Question: which of 11 crystals of space group P-3m1 has a minimum direct gap of 0.69 eV, within 0.10 eV? The minimum direct gap is calculated for one candidate at a time with PBE in FLEUR MaX-R8.1. All geometries come from an earlier relaxation with PBEsol. Already available for all candidates is the mean atomic mass, shown below.

| candidate | mean atomic mass (u) |
|---|---|
| Sr2MgH6 | 22.84 |
| YGa2N3 | 45.06 |
| YScAl2O6 | 28.38 |
| YAl2N3 | 30.82 |
| ScInAg2O4 | 54.94 |
| Sr2GeTe3 | 105.11 |
| Ca2PbF6 | 44.59 |
| Si2Ge | 42.93 |
| SiGe | 50.36 |
| ScInCu2O4 | 43.86 |
| YIn2N3 | 60.09 |

Among crystals of space group P-3m1, a higher mean atomic mass has mostly gone with a smaller minimum direct gap in earlier results, and the search uses this as a guide.

Run 1: Si2Ge, with 1.22 eV. Next, SiGe, picked for its higher mean atomic mass of 50.36 u because the last value was too high. It returns 0.64 eV. This is the crystal the search was looking for, so it ends here.